# Finding the biaxial strain in the (0001) plane at which GaAlN2 (R3m) reaches a target volume per atom

We want a volume per atom of 11.256 Å³ for GaAlN2 (R3m), within 0.030 Å³. The setting to change is the biaxial strain in the (0001) plane. All runs are PET-MAD-S 1.6 calculations in UPET 0.3.1. The available settings are 0, +1, +2 and +3 %. Runs at any other setting are not possible.

We begin with 0 % and obtain 10.911 Å³. The last run gives a value that is too low. The next setting follows from the fact that stretching a crystal usually gives it more volume. It is +1 %, and it gives 11.092 Å³. A straight line through the last two runs reaches the target at about +1.9 %. The nearest available setting is +2 %. It gives 11.272 Å³. This meets the target. The search is over after three runs.